Calculations with Tersoff in LAMMPS were used to establish the biaxial strain in the (0001) plane at which SiGe9 (R3m) attained a density of 4.970 g/cm³, with a tolerance of 0.010 g/cm³. The grid of settings comprised -1.2, 0, +1.2 and +2.4 % only.

A first calculation was made at 0 % and gave 5.066 g/cm³. Because stretching a crystal usually lowers its density, and the result up to that point was too high, +1.2 % was chosen next. It gave 4.969 g/cm³. The search was thus concluded at +1.2 %, with a value of 4.969 g/cm³ after two runs. An interpolation of the results indicated that exactly 4.970 g/cm³ would be obtained at roughly +1.19 %.